A search of crystals that contain aluminium for a prescribed formation energy

Calculations with r2SCAN in VASP are made, one candidate after another, to find which of 8 crystals that contain aluminium reaches a formation energy of -3.2603 eV/atom within 0.1000 eV/atom.

The table below gives, for each candidate, the volume per atom obtained in earlier calculations.

| candidate | structure | volume per atom (Å³) |
|---|---|---|
| AlGa4P5 | R3m | 20.28 |
| La2LuAl3O9 | P-3m1 | 10.49 |
| Y2ScAlInN5 | Imm2 | 12.49 |
| Al2O3 | R3m | 9.01 |
| LaAlAg2O4 | C2/m | 14.91 |
| LaTiAlPbO6 | P4_2/mmc | 11.54 |
| La2Al4Cu3Ag3 | Amm2 | 18.54 |
| ScAlTl2F8 | I4/mmm | 15.71 |

The choice follows a trend seen in earlier results for crystals that contain aluminium, in which a larger volume per atom mostly goes with a higher formation energy.

The search begins with Y2ScAlInN5. Its formation energy is calculated to be -1.3668 eV/atom.

The value lies above the target. The search therefore turns to Al2O3, whose volume per atom of 9.01 Å³ is smaller, and obtains -3.2659 eV/atom.

Since this result is within the tolerance, the crystal in question is the one looked for.